**Finding the pressure that gives InI (Cmcm) a set Debye temperature**

At which pressure does the Debye temperature of InI (Cmcm) come to 162.31 K, within 1.00 K? We find out with PBEsol in VASP 6.6.1. We can run the calculation only at 0, 1, 2, 3 and 4 GPa.

The first run, at 0 GPa, gives 140.76 K. With the first run placed at the extreme end of the range and its result too low, the search could only move in one direction. 2 GPa was therefore tried next, giving 159.70 K. The value moves toward the target but stops short. We push on to 4 GPa. This gives 170.69 K. The target lies between the results at 2 GPa and 4 GPa. So we try 3 GPa, between the two. It gives 165.82 K. The target of 162.31 K sits between the results of 2 GPa and 3 GPa, two adjacent settings. Neither is close enough. So the search stops here. The nearer one is 2 GPa, which gives 159.70 K. A straight line between them meets the target at about 2.4 GPa.

Read the table from top to bottom to follow the runs as they happened.

```
pressure (GPa)	elastic Debye temperature (K)
0	140.76
2	159.70
4	170.69
3	165.82
```